### Finding the pressure at which NbMoSe4 (P-6m2) reaches a target mean nearest-neighbour distance

To find the pressure that brings the mean nearest-neighbour distance of NbMoSe4 (P-6m2) to 2.561 Å (tolerance 0.002 Å), we ran a series of PBE+D3(BJ) calculations in VASP 6.6.1. Only the settings 0, 2, 4, 6 and 8 GPa are accessible in the present set of runs.

At 4 GPa, the initial calculation yields 2.542 Å. At this stage the result was too low. It is known that pressure usually brings the atoms closer together, so 2 GPa was chosen next, giving 2.551 Å. From a straight line through the two most recent points, the target lies at roughly −0.2 GPa. At 0 GPa, the closest setting available, we obtain 2.561 Å. This lies within the tolerance, and the search for 2.561 Å ended after three runs.